To find the strain along [0001] under uniaxial stress at which the transverse strain of La2O3 (P-3m1) comes to 0.25 % (within 0.05 %), I did a series of PBE calculations with VASP. Keep in mind that the calculations can only be done at -2, -1, +1 and +2 %.

At +1 %, the first result was -0.24 %. With the current value too low, and given that a crystal that is stretched in one direction usually shrinks across it, the sensible next step was -1 %. It produced 0.25 %. That was close enough, so the search ended after two runs.